The goal is a minimum direct gap of 4.611 eV, within 0.200 eV, found among 13 crystals that contain gallium. The minimum direct gap of each candidate is calculated in turn with HSE06 in VASP 6.6.1. Before the calculations, each structure was relaxed with PBE.

The mean atomic mass of every candidate is already known and listed below.

| candidate | structure | mean atomic mass (u) |
|---|---|---|
| GaInSbAs | R3m | 95.31 |
| GaP | zinc blende | 50.35 |
| YScGaN3 | P3m1 | 40.93 |
| YGa2N3 | P-3m1 | 45.06 |
| GaAlN2 | R3m | 31.18 |
| GaIn2BN4 | Pm | 45.78 |
| ScAlGa2O6 | Cm | 30.74 |
| Ga3BiP2 | I-4m2 | 80.02 |
| AlGa4Sb5 | R3m | 91.47 |
| VGaC2 | P6_3mc | 36.17 |
| Sc3Ga3WO12 | R3 | 37.89 |
| AlGa2Sb3 | Imm2 | 88.62 |
| ScGaN2 | P3m1 | 35.67 |

For crystals that contain gallium, the mean atomic mass and the minimum direct gap have mostly moved in opposite directions in earlier results. So we pick candidates with that in mind.

The first candidate is VGaC2. Its minimum direct gap comes out at 1.333 eV. That is too low, so next is a crystal with a lower mean atomic mass. This is ScAlGa2O6, at 30.74 u, and it gives 4.479 eV. Found it after two runs. The search ends.